Target: a mean nearest-neighbour distance of 2.797 Å for GaSb (I-4m2), within 0.001 Å. Setting to vary: strain along [110] under uniaxial stress. Each value is calculated with LDA in GPAW. Runs are possible only at -2.25, -1.5, -0.75 and 0 %.

The first run is at −2.25 %. It gives 2.781 Å. The current result is too low. We know that stretching a crystal usually moves its atoms apart. So we move to −1.5 %. The result there is 2.789 Å. From the last two runs, a linear estimate gives about −0.75 %. The closest setting we can use is −0.75 %. This gives 2.797 Å. So −0.75 % is the answer. It gives 2.797 Å, which meets the target of 2.797 Å.